# On the density of crystals that contain antimony and the search for a target value

We search 14 crystals that contain antimony for a density of 5.2 g/cm³, allowing a tolerance of 0.1 g/cm³. Each candidate is treated individually with VASP 6.6.1 at the r2SCAN+D3(BJ) level.

Known values of mean atomic mass for the candidates are given below.

| candidate | structure | mean atomic mass (u) |
|---|---|---|
| AlGaSbP | P3m1 | 62.36 |
| Sb4As2Te3Se | Cm | 109.87 |
| Ga4Sb3P | P-43m | 84.39 |
| B5Sb3N8 | P3m1 | 33.21 |
| In3Sb2P | Imm2 | 103.16 |
| SbSI | Pnma | 93.57 |
| AuSbF4 | Cmmm | 65.79 |
| Bi2Sb2Te5S | Cm | 133.15 |
| InSbSe | Pm | 105.18 |
| Na2La2SbCl5 | I4/mmm | 62.28 |
| Sb2Te | P-3m1 | 123.71 |
| SiSbTe2S | P1 | 87.42 |
| Sb4Te5Se | P2/m | 120.40 |
| Al4Ga2Sb3P3 | Pm | 58.80 |

For crystals that contain antimony, prior data suggest that the mean atomic mass and the density rise together: a higher mean atomic mass mostly coincides with a higher density. This relation is used to guide the search.

We begin with Sb2Te, for which the density comes out as 6.5 g/cm³. With the result too high, SiSbTe2S is selected for its lower mean atomic mass (87.42 u). Its calculated value is 4.9 g/cm³. The linear estimate based on the preceding two results gives a mean atomic mass of roughly 94.22 u. We therefore calculate SbSI (93.57 u), the closest remaining candidate, and obtain 5.2 g/cm³. Its result meets the target of 5.2 g/cm³, so this is the crystal that was looked for.